The task is to find the share of Si replaced by As at which Si7Sn5 (Cm) has a distance to the site's neighbours of 2.6955 Å. A deviation of 0.0020 Å is allowed. Each run is a calculation with r2SCAN, done in the unnamed plane-wave code. Calculations are available only at 0, 4.76, 7.14 and 14.29 %.

We start at 4.76 %. The result is 2.6815 Å.
We are too low, but one run cannot show the way. The next run is at 14.29 %. It gives 2.6942 Å.
That is within the tolerance, and no further run is needed.